### Identifying, among crystals of the CdI2 type, a crystal with a given Fermi velocity

Which of 10 crystals of the CdI2 type comes to a Fermi velocity of 5.713 ×10⁵ m/s, within 0.100 ×10⁵ m/s, was determined through successive r2SCAN+rVV10 calculations in VASP, one candidate per run. Before the calculations, the structures were relaxed with PBE+D3(BJ). For all candidates, the mean atomic mass is known beforehand, as shown below.

| candidate | mean atomic mass (u) |
|---|---|
| TiTe2 | 101.02 |
| NaS2 | 29.04 |
| VS2 | 38.35 |
| TiSe2 | 68.60 |
| NbS2 | 52.34 |
| NiTe2 | 104.63 |
| RhTe2 | 119.37 |
| PdS2 | 56.85 |
| ZrTe2 | 115.47 |
| PtTe2 | 150.09 |

In earlier results for crystals of the CdI2 type, the mean atomic mass and the Fermi velocity mostly rise together, and this relation guided which candidate came next.

The first candidate is RhTe2, whose Fermi velocity comes out as 6.975 ×10⁵ m/s. As the value is above the target, TiSe2 is chosen next for its lower mean atomic mass of 68.60 u, and it gives 3.940 ×10⁵ m/s. A straight line through the last two results puts the target at a mean atomic mass of about 98.26 u. Of the remaining candidates, TiTe2 comes closest with 101.02 u, and it gives 4.736 ×10⁵ m/s. The result lies below the target, and the search moves to a higher mean atomic mass. For ZrTe2 (115.47 u) the calculation yields 5.278 ×10⁵ m/s. The search ended without a match. Taken together, the results and the rule that guided the search place the sought crystal at a mean atomic mass between 115.47 u and 119.37 u, yet none of the remaining candidates falls within that interval. The closest value obtained was that of ZrTe2, at 5.278 ×10⁵ m/s.